The target is a volume per atom of 17.50 Å³ for La2Pd3Pt3 (P-4m2), with a tolerance of 0.03 Å³. The biaxial strain in the (100) plane is varied between runs, each calculated with LDA in VASP 6.6.1. At settings other than -2, -1, 0, +1 and +2 %, no runs could be done.

The calculation at +2 % serves as a starting point and gives 17.91 Å³.

The current result is too high, and stretching a crystal usually gives it more volume. This fixes the side on which the next setting is chosen. At +1 % the calculation gives 17.78 Å³.

A linear estimate from the last two results places the target near −1.2 %. The run is made at −1 %, the closest available setting, and yields 17.50 Å³.

The result therefore agrees with the target of 17.50 Å³ within the tolerance, and no further run is needed.